Using GFN1-xTB in tblite 0.8.0, we search for the pressure at which the lattice parameter a of Ga2O3 (R-3c) lies within 0.003 Å of 5.055 Å. Runs are available only at 0, 1.5, 3 and 6 GPa, and no intermediate settings may be used.

Starting at 6 GPa, we find 5.028 Å. At this stage the value is too low. It is known that pressure usually shortens the lattice parameters, and so the setting 3 GPa should bring the value closer to the target. The run gives 5.056 Å. That is close enough to 5.055 Å to meet the tolerance, and the search is therefore finished. Interpolation between the calculated points puts the setting for exactly 5.055 Å at roughly 3.11 GPa.